This search covers 9 crystals of space group P4mm that contain oxygen. The goal is a minimum direct gap of 4.198 eV, within 0.040 eV. Candidates are calculated one at a time with G0W0@PBE in ABINIT 10.8.3. Before these calculations, all structures were relaxed with PBEsol.

Each candidate comes with a known mean atomic mass. Here are the values.

```
candidate  mean atomic mass (u)
KNbO3                        36
BaTiO3                       47
CaZrO3                       36
NaNbO3                       33
SrTiO3                       37
LiNbO3                       30
CaTiO3                       27
SnPbO3                       75
RbNbO3                       45
```

We know something about crystals of space group P4mm that contain oxygen from earlier results. When their mean atomic mass rises, their minimum direct gap mostly falls. So a candidate with a higher mean atomic mass likely has a smaller minimum direct gap.

The first candidate is CaTiO3. Its minimum direct gap comes out as 4.704 eV. The result is above the target. The next candidate should have a higher mean atomic mass. We take SrTiO3, whose mean atomic mass is 37 u. It gives 3.806 eV. A straight line through the last two results puts the target at a mean atomic mass of about 33 u. Of the remaining candidates, NaNbO3 comes nearest, with 33 u. It gives 3.944 eV. This is too low. So we pick a crystal with a lower mean atomic mass: LiNbO3, with 30 u. It gives 4.209 eV. The tolerance is met. We have found the crystal we were looking for.